Which of 10 crystals of space group Pmm2 has an effective hole mass of 1.843 mₑ, within 0.060 mₑ? We answer this by calculating the effective hole mass with PBEsol in VASP, one candidate after the other.

Earlier calculations have already provided the minimum direct gap of these candidates. They are listed here.

| candidate | minimum direct gap (eV) |
|---|---|
| NaScZr2O6 | 3.33 |
| Ca2TiSnO6 | 3.26 |
| Al8As7P | 1.31 |
| MgZn5Te6 | 1.34 |
| AlGaIn2As2P2 | 0.65 |
| Mg2ZnCdO4 | 2.12 |
| LaTaSn2O6 | 1.24 |
| ScTaSn2O6 | 2.14 |
| LiZr2BiS6 | 1.43 |
| Sc3Al2GaN6 | 0.84 |

For crystals of space group Pmm2, earlier results suggest that the effective hole mass is mostly larger when the minimum direct gap is larger. The choice of candidates follows this trend.

Our first calculation, for LiZr2BiS6, gives an effective hole mass of 1.087 mₑ.

Too low, so we choose a larger minimum direct gap. The next candidate is ScTaSn2O6 (2.14 eV), which gives 0.522 mₑ.

Against the rule of thumb, ScTaSn2O6 takes us further from the target. Clearly other factors matter besides the minimum direct gap, so the search continues. Since the value is too low, we pick NaScZr2O6, whose minimum direct gap is larger at 3.33 eV. The calculation gives 1.880 mₑ.

This is the crystal the search was looking for.